At what biaxial strain in the (0001) plane does the mean nearest-neighbour distance of ZrTi3N4 (R-3m) come to 2.1108 Å, within 0.0010 Å? Calculations with GFN1-xTB in tblite 0.8.0 will settle this. The calculations are limited to a fixed set of settings, namely -1.6, -0.8, 0, +0.8 and +1.6 %, and no values in between are available.

The first calculation is done at 0 %. It gives 2.1031 Å. The value so far is too low. Since stretching a crystal usually moves its atoms apart, the next setting should lie on the side this indicates, and so we take +0.8 %, which gives 2.1104 Å. This result is within the tolerance, so the search is finished.